**Adjusting strain along the line at right angles to a shortest lattice vector under uniaxial stress to reach a target minimum direct gap for ScSb3Te4Se2 (single layer)**

Calculations with HSE06 in VASP are used to find the strain along the line at right angles to a shortest lattice vector under uniaxial stress that gives ScSb3Te4Se2 (single layer) a minimum direct gap of 1.59 eV, with a tolerance of 0.01 eV. The calculations used crystal structures relaxed with PBE. Runs are available at 0, +1.2, +2.4 and +4.8 % and at no intermediate or further settings.

The run at 0 % is the first and gives 1.64 eV. The first run used a setting at one end of the available range, and the result was too high. Only settings on one side are therefore left, and +1.2 % was run next. It gave 1.59 eV. This meets the target within the tolerance. The search stops here, with two runs made in total.